This search goes through 10 crystals that contain selenium looking for a density of 4.92 g/cm³ within 0.10 g/cm³. The density of each candidate comes from a separate PET-OMAD-S calculation in UPET. We already have the mean atomic mass of all candidates. Here it is:

| candidate | structure | mean atomic mass (u) |
|---|---|---|
| CuAgHgSiSe4 | I-4 | 89 |
| Sn2PbSe3 | P-3m1 | 114 |
| Pb4TeSeS2 | Pm | 137 |
| GeSn3Se2S6 | C2/m | 65 |
| AuBiTeSe | R3m | 153 |
| CdPb3Te2SeS | P1 | 138 |
| ZrHfSe4 | Cmmm | 98 |
| Hg2TeSe | R3m | 152 |
| Te3Se | Im-3m | 115 |
| NbWSe4 | Cmmm | 99 |

Previous results for crystals that contain selenium show density mostly increasing with mean atomic mass, so the candidates are chosen with that in mind.

We start with Pb4TeSeS2, which gives 7.85 g/cm³.

Above target. Going to a lower mean atomic mass, we calculate CuAgHgSiSe4 (89 u) and get 6.33 g/cm³.

Too high, so we pick a candidate with a lower mean atomic mass. GeSn3Se2S6 has 65 u and gives 4.75 g/cm³.

The search ends here without a match. Based on the results so far and the rule that guided the search, the wanted crystal should have a mean atomic mass between 65 u and 89 u, but none of the untried candidates falls in that range. The closest result came from GeSn3Se2S6, at 4.75 g/cm³.